My goal was a minimum direct gap of 1.43 eV for MoS2 (single layer), within 0.03 eV, by adjusting the biaxial strain in its plane. I did the calculations in FLEUR at the LDA level. I should mention that the geometries were relaxed beforehand with PBE. Of all the settings, only -2.4, -1.2, 0, +1.2 and +2.4 % are open to me for runs.

The first calculation was at 0 %. It came out at 1.68 eV. Since the value was too high and one run says nothing about the direction, I checked -1.2 % too and found 1.82 eV.

From a linear estimate based on the last two results, the target should lie near +2.1 %. I ran the closest available setting, +2.4 %, and got 1.43 eV. This meets the target of 1.43 eV within the tolerance, and I ended the search after three runs.